Screening crystals that contain aluminium for a chosen formation energy

Which of these 13 crystals that contain aluminium has a formation energy of -2.3467 eV/atom? We accept anything within 0.1000 eV/atom and check candidates one by one with MACE-MPA-0 calculations in MACE.

From earlier calculations, we already know the mean nearest-neighbour distance of each candidate:

| candidate | mean nearest-neighbour distance (Å) |
|---|---|
| AlNiCu2 (P3m1) | 2.490 |
| AlGa4N5 (R3m) | 1.944 |
| Y2AlGaN4 (P3m1) | 2.044 |
| AlInSiGeO7 (P1) | 1.745 |
| LiNb2AlO6 (Pmm2) | 1.905 |
| Nb12AlAgPt2 (P2/m) | 2.653 |
| AlGaSe3 (R3c) | 2.516 |
| NaLiAl2Se4 (C222_1) | 2.472 |
| AlSb2AsP2 (I-4m2) | 2.553 |
| KAl4IO6 (P6/mmm) | 2.016 |
| AlSn (P6_3/mmc) | 2.720 |
| TiAlO3 (R3c) | 1.903 |
| Al3In3B2N8 (P3m1) | 1.825 |

Among crystals that contain aluminium, earlier results show that a larger mean nearest-neighbour distance mostly comes with a higher formation energy. This guides which candidate we try next. First up is AlGa4N5, with a formation energy of -0.7081 eV/atom. The result exceeds the target, so a smaller mean nearest-neighbour distance is needed. AlInSiGeO7 has 1.745 Å and gives -2.3962 eV/atom. That settles it: this is the crystal we were looking for, found after two runs.